At what biaxial strain in the (001) plane does the density of NbWO4 (Cmmm) reach 7.785 g/cm³, within 0.020 g/cm³? We answer this with PBE calculations in VASP. We can carry out calculations at 0, +1, +2 and +3 %, and at no other settings.

The first run, at 0 %, gives 8.093 g/cm³.

The value so far is too high. Since stretching a crystal usually lowers its density, the next run uses +2 %, which gives 7.884 g/cm³.

Linearly, the target should lie near +2.9 %. The closest setting available is +3 %, and it gives 7.773 g/cm³.

This is close enough to 7.785 g/cm³, and the search ends after three runs.